**A search for Sommerfeld coefficient among crystals of space group Pnma**

Among 12 crystals of space group Pnma, which one reaches a Sommerfeld coefficient of 9.198 mJ/(K²·mol of atoms), within 0.200 mJ/(K²·mol of atoms)? Calculations with PBEsol+DMFT in w2dynamics go through them one at a time. For the record, r2SCAN was used to relax the crystal structures before these values were calculated. DMFT describes the paramagnet at 600 K.

Each candidate's quasiparticle mass enhancement is available from earlier work, summarised here:

```
candidate  mass enhancement
PdGe                   1.02
Co2B                   1.61
VS                     1.54
PdSi                   1.01
CoSi                   1.43
TiSi                   1.14
VO2                    2.13
Al2Ru                  1.11
TiGe                   1.16
NiSi                   1.11
RuSi                   1.15
CaVO3                  1.69
```

For crystals of space group Pnma, earlier data suggest the quasiparticle mass enhancement and the Sommerfeld coefficient mostly rise together: a larger quasiparticle mass enhancement usually means a larger Sommerfeld coefficient. This steers the search.

The search opens with PdGe, and the result is 0.538 mJ/(K²·mol of atoms).

Since the value falls short, we turn to VO2, with a larger quasiparticle mass enhancement of 2.13. The result is 9.218 mJ/(K²·mol of atoms).

This is the crystal we were looking for, found after two runs.